In this section, the strain along [0001] under uniaxial stress was sought at which the density of InAg (P3m1) reached 8.43 g/cm³ to within 0.01 g/cm³. The runs were made with PET-OMat-S in UPET 0.3.1. No settings other than -0.8, 0, +0.8 and +1.6 % could be used for the runs.

The search began at 0 %, where the value came out at 8.47 g/cm³. Because stretching a crystal usually lowers its density, and the value up to this point was too high, +1.6 % was taken as the next setting. It yielded 8.40 g/cm³. A linear estimate from the last two runs placed the target near +0.91 %. The run was made at the nearest available setting, +0.8 %, and gave 8.44 g/cm³. The result was therefore close enough to the target of 8.43 g/cm³, and no further runs were made.